# Biaxial strain in the (001) plane needed for SnO2 (rutile) to reach a target minimum optical phonon frequency

The task was to find the biaxial strain in the (001) plane at which the minimum optical phonon frequency of SnO2 (rutile) reached 111.1 cm⁻¹, within 2.0 cm⁻¹. This was determined with PBE calculations in VASP. Runs were possible only at -2, -1, 0, +1 and +2 %.

The search started at -1 %, which gave 102.1 cm⁻¹. The first value was below the target. A probe at 0 % was made next and yielded 110.0 cm⁻¹. The tolerance was met, and the search ended here.